### Search among films that contain silicon for a target ionisation energy

Among 11 films that contain silicon, an ionisation energy of 5.40 eV, within 0.20 eV, is sought. Each candidate is calculated in turn with HSE06@PBE in GPAW. All calculations used structures relaxed earlier with PBE. Values of the band gap, taken from earlier calculations, are listed for all candidates.

| candidate | crystal structure | film | band gap (eV) |
|---|---|---|---|
| SnSiO4(001) | P2_1 | 9.4 Å | 4.28 |
| ZnSiN2(11-20) | R3m | 7.6 Å | 2.48 |
| Si5Ge2C(100) | I-4 | 13.2 Å | 0.87 |
| SiGe4(001) | C2/m | 16.5 Å, H-capped | 1.41 |
| SiO2(10-10) | P3_121 | 15.9 Å | 4.39 |
| SiGe3(11-20) | R3m | 12.0 Å, H-capped | 1.38 |
| Si3Pb2C5(100) | C2 | 11.2 Å | 1.39 |
| Si2Ge3Sn(100) | Pmn2_1 | 6.2 Å, H-capped | 2.11 |
| Zr2SiSnO8(100) | I-4m2 | 3.4 Å | 4.08 |
| HfSiC2(11-20) | P6_3mc | 8.3 Å | 1.83 |
| LiSi2N3(110) | Cmc2_1 | 4.6 Å | 4.50 |

Among films that contain silicon, those with a larger band gap have mostly had a higher ionisation energy in earlier results, and the search uses this.

1. The search starts with Si3Pb2C5(100), which gives 4.35 eV.
2. The result lies below the target, so Si2Ge3Sn(100) is tried next, as its band gap is larger (2.11 eV). It gives 5.10 eV.
3. The last two results, joined by a straight line, suggest a band gap of about 2.40 eV. The nearest candidate still available is ZnSiN2(11-20) at 2.48 eV. It gives 6.50 eV.

The three runs ended without a result for 5.40 eV. No untried candidate has a band gap between 2.11 eV and 2.48 eV, the range in which the results and the search rule place the wanted crystal. The closest was Si2Ge3Sn(100), with 5.10 eV.